## Screening crystals that contain zinc for a target bulk modulus

Calculations with PET-OMat-S+D3(BJ) in UPET 0.3.1 were made, one candidate at a time, to find which of 13 crystals that contain zinc reached a bulk modulus of 125.6 GPa, within 3.0 GPa.

The mean nearest-neighbour distance of each candidate was already known from earlier calculations and is listed below.

| candidate | mean nearest-neighbour distance (Å) |
|---|---|
| Zn3CdSe2S2 (P3m1) | 2.411 |
| Zn2GeSnN4 (Pc) | 1.939 |
| Zn3Cd3Te4S2 (Pm) | 2.546 |
| LiZnP (half-Heusler) | 2.442 |
| ScZnCdCuS4 (I-4) | 2.353 |
| ZnCdO2 (P3m1) | 2.034 |
| Zn4P2IBr (P3m1) | 2.386 |
| Zn2TeSe (Pm) | 2.500 |
| Zn3CdO4 (Pmm2) | 2.014 |
| Mg4Zn4TeSe7 (Pm) | 2.507 |
| MgZn2CdSe4 (P3m1) | 2.492 |
| ZnHg4Se3S2 (Imm2) | 2.506 |
| Zn3Te2Se (P3m1) | 2.542 |

In selecting candidates, I relied on the trend found earlier for crystals that contain zinc: those with a larger mean nearest-neighbour distance mostly showed a lower bulk modulus.

The search began with ZnHg4Se3S2, which gave 52.3 GPa.

The value fell short of the target, and ZnCdO2, whose mean nearest-neighbour distance of 2.034 Å was smaller, was calculated next. It gave 109.6 GPa.

This was too low, so a crystal with a smaller mean nearest-neighbour distance was tried next: Zn2GeSnN4, with a mean nearest-neighbour distance of 1.939 Å. It gave 154.0 GPa.

A linear estimate from the last two results put the target near a mean nearest-neighbour distance of 2.000 Å. The closest remaining candidate was Zn3CdO4 (2.014 Å), which gave 123.7 GPa.

With this result the crystal being looked for had been found, after four runs.